### Finding the right biaxial strain in the (0001) plane for a chosen mean nearest-neighbour distance in YSc2In2N5 (R3m)

We look for the biaxial strain in the (0001) plane that gives YSc2In2N5 (R3m) a mean nearest-neighbour distance of 2.2976 Å, within 0.0020 Å. Each run is a PET-MAD-S 1.6 calculation in UPET 0.3.1. Runs were possible at a fixed set of settings only. These were -1, 0, +1 and +2 %.

A first calculation at -1 % gives 2.2858 Å. It is known that stretching a crystal usually moves its atoms apart. With the value too low, the search turns to +1 %. The result there is 2.3096 Å.

Draw a straight line through the last two points. It reaches the target near 0.0 %. At 0 %, the nearest option, the result is 2.2976 Å. The value is within the tolerance. No further runs are needed.

The following table gathers the runs described above, in the order they were done.

```
strain (%)  mean nearest-neighbour distance (Å)
-1                                       2.2858
1                                        2.3096
0                                        2.2976
```